Crystals that contain titanium: looking for a given elastic constant C11

We are looking for a crystal among 10 crystals that contain titanium whose elastic constant C11 is 311 GPa, give or take 10 GPa. Each candidate is calculated separately with PBEsol in the unnamed code. From earlier calculations we already know the volume per atom of every candidate. The values are collected here:

| candidate | structure | volume per atom (Å³) |
|---|---|---|
| Ti2PtMo | Heusler | 14.989 |
| TiMoN | R3m | 11.941 |
| Ti3VC4 | I4/mmm | 9.568 |
| TiAs | rock salt | 16.786 |
| TiC | rock salt | 9.891 |
| Ti2Al2NiCu2Pt | P-4m2 | 13.440 |
| ZrTiCo2As2 | P-4m2 | 15.105 |
| Hf4TiN5 | I4/mmm | 11.060 |
| Ba3ZrTi2O9 | P-3m1 | 13.163 |
| TiCo6Mo | P-6m2 | 11.018 |

For crystals that contain titanium, earlier results suggest that the volume per atom and the elastic constant C11 move in opposite directions: a larger volume per atom mostly means a lower elastic constant C11. The choice of candidate follows this rule.

For TiC, the first crystal we try, the result is 554 GPa.

To bring the result down, we choose Ti2PtMo, whose volume per atom of 14.989 Å³ is larger. Its result is 379 GPa.

That is too high, so we move to a crystal with a larger volume per atom: TiAs, at 16.786 Å³. It gives 309 GPa.

Its value is close enough to 311 GPa, which makes it the crystal we wanted. The search took three runs.